Searching among crystals that contain scandium for a particular shear modulus

My aim was a crystal with a shear modulus of 52.93 GPa, within 2.00 GPa, chosen from 10 crystals that contain scandium. I calculated each candidate's shear modulus in turn with SevenNet-0 in SevenNet 0.13.0. The table below lists the volume per atom for every candidate, taken from earlier calculations.

```
candidate	volume per atom (Å³)
ScHO2 (Pnma)	10.101
ScAl2 (cubic Laves)	18.198
Sc4AlInN6 (C2/m)	11.220
ScNi2Ge2 (I4/mmm)	15.115
Sc7GaN8 (Pmm2)	14.335
La2ScTiO6 (P4/mmm)	12.894
YSc4InN6 (C2/m)	12.291
LiScO2 (Pnma)	12.025
ScNbO4 (Cmmm)	12.339
ScHfB4 (Immm)	9.989
```

To pick the next candidate, I leaned on a pattern seen in earlier results for crystals that contain scandium: where the volume per atom is larger, the shear modulus is mostly lower.

First up is ScAl2, with a shear modulus of 32.21 GPa. Falling short of the target, I turned to a crystal with a smaller volume per atom, ScNi2Ge2 at 15.115 Å³. It gives 21.95 GPa. With ScNi2Ge2, the value went the wrong way despite the rule of thumb. Clearly the volume per atom is not the whole story, and the search continues. Falling short of the target, I turned to a crystal with a smaller volume per atom, ScNbO4 at 12.339 Å³. It gives 75.75 GPa. Fitting a straight line to the last two results suggests a volume per atom of about 13.516 Å³. The nearest remaining candidate, La2ScTiO6 with 12.894 Å³, gives 52.64 GPa. So this is the crystal the search was meant to find.